The task is to find the share of Br replaced by I at which CaBr2 (Pnnm) has a band gap of 3.87 eV, within 0.06 eV, using PBEsol in VASP 6.6.1. Calculations are available only at the following settings: 0, 12.5, 62.5, 75 and 100 %.

The first run, at 75 %, gives 3.43 eV. A second run is needed to find the direction, since the value is too low. At 100 % it gives 3.33 eV. The value moved away from the target, so the next setting is 62.5 %, on the opposite side. It yields 3.46 eV. The change was in the right direction but too small. Going on to 12.5 % gives 3.91 eV. This is within the tolerance, which ends the search after four runs. By interpolation, the setting for exactly 3.87 eV is about 16.9 %.